Finding the biaxial strain in the (001) plane that gives MgO2 (Pa-3) the wanted minimum direct gap

The question here is at which biaxial strain in the (001) plane the minimum direct gap of MgO2 (Pa-3) reaches 4.39 eV, within 0.01 eV. Calculations with GAM in VASP are used to answer it. Calculations can be run only at the following settings: -4.5, -3, -1.5 and 0 %.

Starting at 0 %, the calculation gives 4.26 eV. The starting setting sat at the edge of what is available, and the value it produced is too low. That leaves only settings on one side. Running −1.5 % next gives 4.31 eV.

From the last two runs, a linear estimate places the target near −3.9 %. The run at −4.5 %, the nearest available setting, gives 4.39 eV. That result is close enough to 4.39 eV, and the search stops.